### Biaxial strain in the (10-10) plane as a means of setting the Fermi velocity of Zr (hcp)

Calculations with LDA in FLEUR are used to locate the biaxial strain in the (10-10) plane at which the Fermi velocity of Zr (hcp) reaches 3.08 ×10⁵ m/s to within 0.01 ×10⁵ m/s. The crystal structures had been relaxed with PBE before these calculations. Runs are limited to 0, +1, +2 and +3 %, and no intermediate settings are available.

Starting at +1 %, we obtain 3.18 ×10⁵ m/s. Because this is above the target and one run cannot show the trend, a second run at +2 % is needed. It yields 3.12 ×10⁵ m/s. A straight line through the last two runs reaches the target at about +2.7 %. The nearest available setting is +3 %, which gives 3.08 ×10⁵ m/s. The result is within the tolerance of the target value, so no further runs are needed.